This entry tracks the search for the pressure that brings the density of H10C15O2 (P-1) to 1.55 g/cm³, within 0.01 g/cm³, using r2SCAN+D3(BJ) calculations in the unnamed code. The available runs cover 0, 0.5, 1 and 2 GPa, and nothing in between or beyond.

At 0 GPa, the first result is 1.48 g/cm³. The value so far is too low. Since pressure raises the density, the next setting to try is 0.5 GPa, which gives 1.53 g/cm³.

The direction was right, the distance not yet. The next run, at 2 GPa, gives 1.65 g/cm³. The target lies between the results at 0.5 GPa and 2 GPa, so the next run is at 1 GPa, in between. It gives 1.58 g/cm³. The search ends without a match. The target of 1.55 g/cm³ falls between the results for 0.5 GPa and 1 GPa, two neighbouring settings, and neither comes close enough. The nearest is 0.5 GPa at 1.53 g/cm³, and a linear estimate puts the target at about 0.70 GPa.